Target: a work function of 4.75 eV ± 0.02 eV. Candidates: 15 films with (110) faces that contain ruthenium. Method: PBEsol, GPAW 26.7.0, one candidate per run. The mean nearest-neighbour distance of each candidate is known from earlier calculations and is listed below.

| candidate | crystal structure | film | mean nearest-neighbour distance (Å) |
|---|---|---|---|
| HfTiRu2(110) | – | 9 Å, Ti at the surface | 2.619 |
| TiRu(110) | CsCl type | 12.9 Å | 2.594 |
| RuGe(110) | CsCl type | 12.7 Å | 2.551 |
| NiRu2Si2Ge(110) | P4/mmm | 8.4 Å | 2.444 |
| Al4Co3Ru(110) | P4/mmm | 4.1 Å | 2.448 |
| Zr5Ru3Mo2(110) | – | 11 Å, Mo at the surface | 2.795 |
| Al2CuRu(110) | Cmme | 6.4 Å | 2.503 |
| AlGaIrRu(110) | P4mm | 6.3 Å | 2.552 |
| HfRu(110) | – | 11 Å, Hf at the surface | 2.722 |
| FeRu2Sn(110) | Heusler | 6.5 Å | 2.584 |
| Al4RuOs(110) | C2/m | 8.8 Å | 2.540 |
| CoRuSiGe(110) | P4mm | 8.8 Å | 2.334 |
| TiCuRu2(110) | P4/mmm | 8.7 Å | 2.519 |
| NiRu(110) | P4/mmm | 9.0 Å | 2.497 |
| TaVRu2(110) | P4/mmm | 6.2 Å | 2.569 |

For films with (110) faces that contain ruthenium, previous results show that the work function is mostly smaller where the mean nearest-neighbour distance is larger. The next candidate is chosen with this in mind.

First to be calculated is HfTiRu2(110), with 4.56 eV. This is too low, so a crystal with a smaller mean nearest-neighbour distance is taken next: Al2CuRu(110), with 2.503 Å. It gives 4.74 eV. That identifies the crystal in question, and the search stops here.